# Finding the biaxial strain in the (110) plane that gives CdCu2SnTe4 (I-42m) its target in-plane stress

Goal: find the biaxial strain in the (110) plane at which the in-plane stress of CdCu2SnTe4 (I-42m) reaches -1.01 GPa, within 0.20 GPa. We run r2SCAN calculations in VASP 6.6.1. The only settings we can calculate are -2.4, -1.2, +1.2 and +2.4 %.

Starting point +2.4 %. Result: 2.02 GPa.

So far the value is too high, and more stretching needs more tensile stress. This points to +1.2 % as the next setting. It gives 1.04 GPa.

The linear estimate from the last two runs points to -1.3 %. We run at -1.2 %, the closest setting we have, and get -1.10 GPa.

The result falls within the tolerance, and the search ends.